I looked for the biaxial strain in the (001) plane at which W4Se7S (Cm) has a band gap of 0.78 eV, allowing 0.01 eV either way, and used PBE in CP2K 2026.2 for every run. The geometries were relaxed with PBE+D3(BJ) in a separate step before I ran these calculations. Runs can be done at -3, -2, -1 and 0 % and at no other setting.

At −2 %, the first run gave 0.74 eV. The result lies below the target, but one run says nothing about the direction, so I added a run at 0 %. That gave 0.86 eV.

A linear estimate from the last two runs points to about −1.3 %. I used −1 %, the closest available setting, and it gave 0.80 eV. No setting met the tolerance. The target of 0.78 eV lies between the results for −2 % and −1 %, which are neighbouring settings, but neither result is close enough. The closer of the two is −1 %, at 0.80 eV. A straight line between the two results reaches the target at about −1.3 %.